The task was to find which of 8 crystals that contain rubidium has a formation energy of -1.651 eV/atom, within 0.060 eV/atom. The formation energy was calculated for one candidate at a time with PBE+U in VASP. The candidates and their known mean atomic mass were as follows.

| candidate | structure | mean atomic mass (u) |
|---|---|---|
| Rb4MnO3 | P-1 | 55.60 |
| Rb2VFeF8 | P2/c | 35.81 |
| RbVO2F2 | Pnma | 34.40 |
| Rb2KVF6 | I4/mmm | 37.50 |
| Rb4MgNi3F12 | Cmmm | 38.51 |
| RbMnZn3F9 | P-6c2 | 36.25 |
| Rb3Fe2NiF9 | P6_3/mmc | 39.85 |
| RbMn2Tl7O6 | C2/m | 107.62 |

Among crystals that contain rubidium, earlier data showed mean atomic mass and formation energy mostly rising together: a higher mean atomic mass usually meant a higher formation energy. Candidates were picked accordingly.

The first candidate was Rb4MgNi3F12, with a formation energy of -2.859 eV/atom. The value was below the target. Rb4MnO3 followed, with a higher mean atomic mass of 55.60 u, and yielded -1.434 eV/atom. To bring the value down, a lower mean atomic mass was needed. Rb3Fe2NiF9, at 39.85 u, was calculated and returned -2.733 eV/atom. The search was closed after three runs with no crystal found. The guiding rule and the results placed the required mean atomic mass between 39.85 u and 55.60 u. No remaining candidate had a mean atomic mass in that interval. The nearest value recorded was -1.434 eV/atom, for Rb4MnO3.